At what share of Ti replaced by Ge does the density of TiO2 (P3_221) reach 2.23 g/cm³, to within 0.10 g/cm³? We answer this with calculations using PBEsol in GPAW. The set of available settings is limited to 0, 33.3, 66.7 and 100 %.

At 33.3 %, the first calculation gives 2.92 g/cm³. The result is above the target. To find which way to go, we make a second run at 66.7 %, which gives 3.51 g/cm³. This was the wrong direction. A run at 0 %, on the other side, yields 2.24 g/cm³. That is within the tolerance, so the search finishes after three runs.